Among 13 iodine-doped crystals that contain sulfur, one with a substitution energy of 0.58 eV, within 0.07 eV, was sought. Each candidate was calculated in turn with PBEsol in the unnamed plane-wave code.

The distance to the site's neighbours of each candidate was known from earlier calculations and is listed below.

| candidate | crystal structure | defect | mean distance to neighbours (Å) |
|---|---|---|---|
| Cu3AsS4 | Pmn2_1 | I-doped, cell of 32 atoms | 2.695 |
| Cd5Te2SeS2 | R3m | I-doped, cell of 30 atoms | 3.031 |
| Cu2ZnSnS4 | I-4 | I-doped, cell of 32 atoms | 2.780 |
| V5S4 | I4/m | I-doped, cell of 27 atoms | 2.651 |
| Ga2TeS2 | I4_1md | I-doped, cell of 30 atoms | 2.662 |
| ZnHgSeS | Pmm2 | I-doped, cell of 32 atoms | 2.896 |
| Zn5Be2Se3S4 | R3m | I-doped, cell of 42 atoms | 2.756 |
| NaCrS2 | R-3m | I-doped, cell of 28 atoms | 2.773 |
| Pb3SeS2 | I4/mmm | I-doped, cell of 30 atoms | 3.230 |
| MgZn3TeS3 | P3m1 | I-doped, cell of 32 atoms | 2.775 |
| PtGeSe2S2 | – | I-doped, sheet, cell of 36 atoms | 2.817 |
| Cd5TeSeS3 | R3m | I-doped, cell of 40 atoms | 2.973 |
| Cd8Se3S5 | P3m1 | I-doped, cell of 48 atoms | 2.985 |

Candidates were chosen using a trend seen in earlier results for iodine-doped crystals that contain sulfur, where a larger distance to the site's neighbours mostly came with a lower substitution energy.

I-doped Cu3AsS4 was taken as the first candidate. Its substitution energy was 0.83 eV. To bring the value down, a larger distance to the site's neighbours was needed. I-doped Zn5Be2Se3S4, with a distance to the site's neighbours of 2.756 Å, came next and gave 2.43 eV. Against expectation from the distance to the site's neighbours, the result for I-doped Zn5Be2Se3S4 moved away from the target. The search continued with other candidates. Being too high, this pointed to a crystal with a larger distance to the site's neighbours. The choice was I-doped Cd5Te2SeS2, with 3.031 Å, and it gave 0.69 eV. This was too high, so a crystal with a larger distance to the site's neighbours came next: I-doped Pb3SeS2, with a distance to the site's neighbours of 3.230 Å. It gave 0.59 eV. This was the crystal that had been looked for, and the search ended after four runs.